# The electron affinity of films with (110) faces and the search for a target value

Among 13 films with (110) faces, a crystal with an electron affinity of 3.891 eV is sought, with a tolerance of 0.100 eV. Each candidate is calculated in turn, using PBEsol in VASP.

The candidates are listed below together with their mean nearest-neighbour distance. Each value is taken from earlier calculations.

```json
[
  {"candidate": "Mg3ZnO4(110)", "crystal structure": "P4/mmm", "film": "10.6 Å", "mean nearest-neighbour distance (Å)": 2.098},
  {"candidate": "HfO2(110)", "crystal structure": "I4_1/amd", "film": "8.4 Å", "mean nearest-neighbour distance (Å)": 1.972},
  {"candidate": "Cs2SnCl6(110)", "crystal structure": "Fm-3m", "film": "3.7 Å", "mean nearest-neighbour distance (Å)": 2.669},
  {"candidate": "CdSe(110)", "crystal structure": "zinc blende", "film": "17.2 Å", "mean nearest-neighbour distance (Å)": 2.609},
  {"candidate": "AlP(110)", "crystal structure": "zinc blende", "film": "15.5 Å", "mean nearest-neighbour distance (Å)": 2.350},
  {"candidate": "ScNiSb(110)", "crystal structure": "half-Heusler", "film": "12.8 Å", "mean nearest-neighbour distance (Å)": 2.549},
  {"candidate": "CsI(110)", "crystal structure": "CsCl type", "film": "9.6 Å", "mean nearest-neighbour distance (Å)": 3.874},
  {"candidate": "K3Sb(110)", "crystal structure": "Fm-3m", "film": "5.9 Å", "mean nearest-neighbour distance (Å)": 3.506},
  {"candidate": "HfMoN2O2(110)", "crystal structure": "C2/m", "film": "7.5 Å", "mean nearest-neighbour distance (Å)": 1.851},
  {"candidate": "Cs2TiBr2Cl4(110)", "crystal structure": "Imm2", "film": "6.0 Å", "mean nearest-neighbour distance (Å)": 2.635},
  {"candidate": "V2Zn2O7(110)", "crystal structure": "C2/m", "film": "5.0 Å", "mean nearest-neighbour distance (Å)": 1.767},
  {"candidate": "NaC(110)", "crystal structure": "I4_1/acd", "film": "9.5 Å", "mean nearest-neighbour distance (Å)": 1.890},
  {"candidate": "CsBr(110)", "crystal structure": "CsCl type", "film": "12.0 Å", "mean nearest-neighbour distance (Å)": 3.631}
]
```

The choice of candidates rests on earlier results for films with (110) faces. In these, the electron affinity is mostly smaller where the mean nearest-neighbour distance is larger.

1. The first candidate is CdSe(110). Its electron affinity comes out as 4.708 eV.
2. Since the result lies above the target, a crystal with a larger mean nearest-neighbour distance is taken next: Cs2SnCl6(110), at 2.669 Å, which gives 3.862 eV.

This crystal is therefore the one that was sought.